**Selecting crystals of space group R3m by their minimum direct gap**

We sought the crystal among 8 crystals of space group R3m whose minimum direct gap is 5.47 eV, within 0.10 eV. The minimum direct gap was calculated for one candidate at a time with PBE0@PBE in GPAW 26.7.0. Before these calculations, the structures were relaxed with PBE, which is a different method. The following table lists the mean atomic mass, which is known for every candidate.

```
candidate    mean atomic mass (u)
SnPbO2                         89
Li4GaIn3Se8                    67
Sn4SeS7                        65
Cs2PtI3Cl3                    105
GaBP2                          36
InAlN2                         42
Al2CS                          25
K2ZrAlBO6                      28
```

The search is guided by a trend seen in earlier results for crystals of space group R3m. In these, a higher mean atomic mass is mostly accompanied by a smaller minimum direct gap.

We started with InAlN2, which gave 2.39 eV. To raise the result, the next candidate needed a lower mean atomic mass. K2ZrAlBO6, with 28 u, gave 5.89 eV. The last result exceeded the target. We therefore moved to a higher mean atomic mass and calculated GaBP2 (36 u), obtaining 2.63 eV. The search ended without a match. Given the results so far and the rule that guided the search, the wanted crystal should have a mean atomic mass between 28 u and 36 u. None of the untried candidates falls within this interval. The closest result was that of K2ZrAlBO6, at 5.89 eV.